Among 11 crystals of three elements, we look for one whose minimum direct gap is 0.8 eV, to within 0.1 eV. Each candidate is calculated separately with PBE0, using VASP 6.6.1. We take the crystal structures as relaxed earlier with LDA. Below, the candidates are listed with their mean atomic mass, which we know beforehand.

```
candidate         structure  mean atomic mass (u)
BaSnO3     cubic perovskite                    61
SrTiO3     cubic perovskite                    37
NaBrF                I4/mmm                    41
AlCuO2                 R-3m                    31
ZnHgSe2                P3m1                   106
Ga3AsP2                P3m1                    58
Si14GeSn              P-42m                    37
Ga3As2P                P3m1                    65
Al2CS                   R3m                    25
GePbSe3                  Cm                   103
Zn2SeS                 P3m1                    60
```

For crystals of three elements, earlier results suggest a simple trend: the mean atomic mass and the minimum direct gap tend to move in opposite directions, so a higher mean atomic mass mostly means a smaller minimum direct gap. We let this trend guide the search.

The calculation for Ga3AsP2 comes first and gives 3.0 eV. Since the value is too high, the next candidate should have a higher mean atomic mass. We take GePbSe3, with 103 u, which gives 0.8 eV. The result lies within the tolerance, which makes this the crystal sought. No further candidates need to be checked.